### Finding the pressure that gives HfN (rock salt) a chosen volume per atom

For HfN (rock salt), a volume per atom of 11.618 Å³ is targeted, with a tolerance of 0.010 Å³. The pressure is varied, and each setting is calculated with PET-OMat-S in UPET 0.3.1. Only the settings 0, 1.5, 3 and 4.5 GPa are accessible in the calculations.

A first calculation is made at 4.5 GPa. It yields 11.450 Å³. The last result was too low. The correction follows from the fact that pressure lowers the volume per atom. The next run was made at 3 GPa. This gave 11.515 Å³. A linear estimate from the last two results points to about 0.6 GPa. The run at 0 GPa, the closest available setting, gives 11.650 Å³. The target lies between the results at 0 GPa and 3 GPa. The next run is therefore at 1.5 GPa, between the two. It gives 11.581 Å³. The search ends without a setting that meets the target. The results for the neighbouring settings 0 GPa and 1.5 GPa enclose the target of 11.618 Å³. Both lie outside the tolerance. The better of the two is 0 GPa, which gives 11.650 Å³. Interpolating linearly between them gives about 0.7 GPa for the target.